Tuning the density of ZnCu (CsCl type) by biaxial strain in the (111) plane

At which biaxial strain in the (111) plane does the density of ZnCu (CsCl type) reach 8.92 g/cm³, within 0.03 g/cm³? Calculations with PBEsol in VASP 6.6.1 answer this. We can run at -2, -1, 0, +1 and +2 %. No other settings are possible.

At 0 %, the first run yields 8.66 g/cm³. The value so far is too low. We know that stretching a crystal usually lowers its density. This points to -2 % as the next setting. It gives 8.91 g/cm³. The tolerance is met, so the search ends. It took two runs in total.